Using the unnamed code with PBEsol, we search for the pressure giving LaNb2AgO7 (I-4m2) a lattice parameter c of 20.534 Å, within 0.060 Å. The available settings are 0, 2.5, 5, 7.5 and 10 GPa, and runs are limited to these.

First, at 10 GPa: 19.947 Å.

Next comes 5 GPa, chosen because pressure usually shortens the lattice parameters and the value so far is too low. This run gives 20.505 Å.

Target reached: 5 GPa gives 20.505 Å, using two runs in total.